Screening crystals that contain niobium by volume per atom

We have 13 crystals that contain niobium and want the one whose volume per atom is 11.6 Å³, give or take 0.2 Å³. Using MACE-MPA-0 in MACE, we compute the volume per atom candidate by candidate.

For each candidate we already know the mean atomic mass, shown in the table below.

| candidate | structure | mean atomic mass (u) |
|---|---|---|
| Hf3NbO8 | Cmmm | 63.03 |
| Nb3Co2Cu | P4/mmm | 76.69 |
| Nb4WC5 | R-3m | 61.55 |
| TiNb2SiC4 | P3m1 | 38.73 |
| Nb3W2Mo | P3m1 | 123.72 |
| TiNbMo2 | P2/m | 83.17 |
| NbSi4SnC4 | Imm2 | 37.20 |
| KLi3Nb4O12 | R3 | 31.18 |
| YNbCoAu | Amm2 | 109.43 |
| NbSi3C4 | P3m1 | 28.15 |
| Na2NbOsO6 | R-3 | 42.51 |
| Hf3Nb2C5 | R-3m | 78.13 |
| BaNb6O16 | Amm2 | 41.34 |

Earlier results for crystals that contain niobium show that those with a higher mean atomic mass mostly have a larger volume per atom. We use this to guide the choice.

The first candidate is KLi3Nb4O12, and its volume per atom comes out as 12.0 Å³. Since the result is above the target, we pick NbSi3C4, with a lower mean atomic mass of 28.15 u. Result: 11.6 Å³. That matches 11.6 Å³ within the tolerance, so this crystal is our answer.